We sought the strain along [001] under uniaxial stress at which the transverse strain of Ni3Pd (Cmmm) reaches 0.293 % to within 0.030 %, using MACE-MPA-0 calculations in MACE. Runs are available at -1, -0.5, +0.5 and +1 % and at no other settings.

The first calculation, at +0.5 %, gave -0.157 %. The current result was too low, and given that a crystal that is stretched in one direction usually shrinks across it, the appropriate next setting was -0.5 %. This run returned 0.155 %.

A straight line through the last two points reaches the target at about -0.94 %. The nearest available setting is -1 %, which gave 0.310 %. The result is within the tolerance, and no further runs were needed. In total the search took three runs.